Among 12 crystals that contain nitrogen, the aim is to find one whose Debye temperature equals 590 K to within 10 K. Candidates are calculated one after another with PET-OMAD-S in UPET.

Earlier calculations provide the volume per atom for all candidates. These values are collected below.

```
candidate	volume per atom (Å³)
Y2Sc2GaN5 (R3m)	12.02
HfTiSi4N8 (Pm)	11.82
Sc8AlInN10 (P2/m)	11.01
TaMoN2 (Pmma)	10.13
Zr2HfCN2 (I4/mmm)	11.95
ScAl2N3 (I-4m2)	11.64
TiTaN (P31m)	12.50
Ta5MoN6 (Pmm2)	10.51
Ga5AsP2N2 (R3m)	16.85
ZrNb7N8 (C2/m)	10.67
ZrMoCN (P4/mmm)	11.02
YAlInN3 (Cm)	14.17
```

For crystals that contain nitrogen, earlier results indicate that the volume per atom and the Debye temperature mostly move in opposite directions: a larger volume per atom tends to accompany a smaller value of Debye temperature. The choice of candidates follows this.

The calculation for YAlInN3, taken first, yields 414 K.

Too low a value calls for a smaller volume per atom, so ZrMoCN (11.02 Å³) follows. It gives 616 K.

The last two results, joined by a straight line, point to a volume per atom of about 11.43 Å³. ScAl2N3, with 11.64 Å³, is the closest remaining candidate and gives 678 K.

Contrary to the rule of thumb, ScAl2N3 lies further from the target than the previous candidate. Other factors besides the volume per atom evidently matter, and the search goes on. To bring the value down, the next candidate is TiTaN, with a larger volume per atom of 12.50 Å³. Its result is 482 K.

From a linear estimate, the target corresponds to a volume per atom of about 12.03 Å³. The search continues with Y2Sc2GaN5, whose volume per atom of 12.02 Å³ is nearest, and obtains 588 K.

With this result the search for a crystal matching 590 K is complete.